# Finding the strain along [1-100] under uniaxial stress that gives LaGaO3 (R-3c) a chosen volume per atom

For LaGaO3 (R-3c), we look for the strain along [1-100] under uniaxial stress at which the volume per atom comes to 11.80 Å³, within 0.01 Å³. Each run is a calculation with PBEsol in the unnamed code. Calculations are available only at the following settings: 0, +1.2, +2.4 and +3.6 %.

The search begins at 0 %, where the result is 11.69 Å³. The value so far is too low. Since stretching a crystal usually gives it more volume, the next setting should lie on the side this indicates, so we try +1.2 %. It gives 11.74 Å³. If we draw a straight line through the last two results, it meets the target near +2.6 %. We run at +2.4 %, the closest setting available, and obtain 11.80 Å³. The result lies within the tolerance, so no further runs are needed.